At which biaxial strain in the (001) plane does the mean nearest-neighbour distance of Fe3PdN (Pm-3m) come to 2.0441 Å, within 0.0020 Å? Calculations with MACE-MPA-0 in MACE answer this. Runs are available only at the following settings: -2.4, -1.2, 0, +1.2 and +2.4 %.

Starting at 0 %, the calculation gives 2.0767 Å.
The current value is too high. Since stretching a crystal usually moves its atoms apart, the next run uses -2.4 %. It gives 2.0438 Å.
This satisfies the tolerance, so no further runs are needed. Total: two runs.
By interpolation between the runs, exactly 2.0441 Å corresponds to about -2.38 %.